My aim was to find a crystal among 12 crystals that contain nitrogen with a volume per atom of 15.25 Å³, allowing a deviation of 0.20 Å³. Each candidate was calculated separately with PET-OMat-S+D3(BJ) in UPET 0.3.1. The table below lists the mean atomic mass of each candidate, which was already known.

```
candidate     structure  mean atomic mass (u)
HfSi2Ge3N8           Pm                  40.3
SiGeN2             P3m1                  32.2
Al2InN3           I-4m2                  35.1
ScInN2            P-4m2                  46.9
TiBrN              Pmmn                  47.3
Zr3Si6Ge3N16         P1                  31.6
GeSn2N4          P2_1/m                  52.3
AlGaInB3P3N3         P3                  31.6
Y2Sc2AlN5           R3m                  36.5
Sc5GaInN7            Cm                  36.2
YAl5N6             P3m1                  25.7
Sc3GaN4            R-3m                  32.6
```

My choice was guided by a trend in earlier results for crystals that contain nitrogen: those with a higher mean atomic mass mostly also have a larger volume per atom.

The search started with Sc5GaInN7, whose volume per atom turned out to be 11.22 Å³.

To bring the result up, I went to GeSn2N4, which has a higher mean atomic mass (52.3 u). Its result was 15.33 Å³.

So this is the crystal I was searching for, and I stopped at this point.